Target: a shear modulus of 29.35 GPa ± 1.00 GPa. Candidates: 11 crystals that contain rubidium. Method: MACE-MPA-0, MACE, one candidate per run. For each candidate, the mean nearest-neighbour distance is already available from previous calculations, as follows.

| candidate | mean nearest-neighbour distance (Å) |
|---|---|
| RbMgBO3 (P6_3/mmc) | 1.7638 |
| Rb4AuIrC4 (P-3m1) | 2.1811 |
| Rb3Sr (Cu3Au type) | 4.8624 |
| Rb3K3Ag2O2 (Pmmm) | 2.9396 |
| Rb4ZnAsP (R3m) | 2.9734 |
| RbPb2AsBr2 (P-6m2) | 3.2351 |
| RbKNb2O6 (P4mm) | 2.1095 |
| RbYMg4As4 (P2/m) | 2.7440 |
| Rb4AuRhC4 (P-3m1) | 2.1727 |
| RbMnF3 (cubic perovskite) | 2.3447 |
| RbMgScN2 (P-4m2) | 2.3428 |

Among crystals that contain rubidium, earlier calculations indicate that a larger mean nearest-neighbour distance usually goes with a lower shear modulus, and the search is guided accordingly.

First to be calculated is Rb4AuRhC4, with 14.55 GPa. Since the value lies below the target, RbMgBO3 is chosen for its smaller mean nearest-neighbour distance of 1.7638 Å. Its result is 37.24 GPa. Linear estimate from the last two results: a mean nearest-neighbour distance of about 1.9060 Å. The closest candidate left is RbKNb2O6, at 2.1095 Å, which gives 21.86 GPa. Search concluded without a match. On the results so far and the selection rule, the sought crystal should have a mean nearest-neighbour distance between 1.7638 Å and 2.1095 Å, yet none of the remaining candidates falls within that interval. The closest value obtained was that of RbKNb2O6, at 21.86 GPa.